Calculations with LAK in VASP are used to find the strain along [100] under uniaxial stress at which Sc2AlInN4 (C2/m) has a minimum direct gap of 2.444 eV, to within 0.008 eV. The crystal structures had been relaxed with PBE before these calculations. The choice is limited to 0, +0.8, +1.6 and +2.4 %, because runs were possible only at these settings.

The first run, at +0.8 %, gives 2.388 eV. Too low so far, and with only one run the direction is not known. A second run at +1.6 % gives 2.336 eV. A linear estimate based on the last two runs points to about −0.06 %. We therefore run at 0 %, the closest available setting, and obtain 2.441 eV. The difference from the target is within the tolerance, and the search was complete after three runs.